**Search over biaxial strain in the (0001) plane for the target volume per atom of SrCaO2 (R-3m)**

This entry tracks a search for the biaxial strain in the (0001) plane that brings the volume per atom of SrCaO2 (R-3m) to 15.330 Å³, within 0.040 Å³, using HSE06 calculations in VASP 6.6.1. Bear in mind that we can only look at -2, -1, 0, +1 and +2 %, since those are the settings for which runs can be done here.

Starting from 0 %, the first result is 15.522 Å³. The value so far is too high. Since stretching a crystal usually gives it more volume, the next setting to try is -1 %, which gives 15.306 Å³.

That is close enough to the target of 15.330 Å³, and the search ends. To hit 15.330 Å³ exactly, interpolation between the runs suggests a setting of about -0.89 %.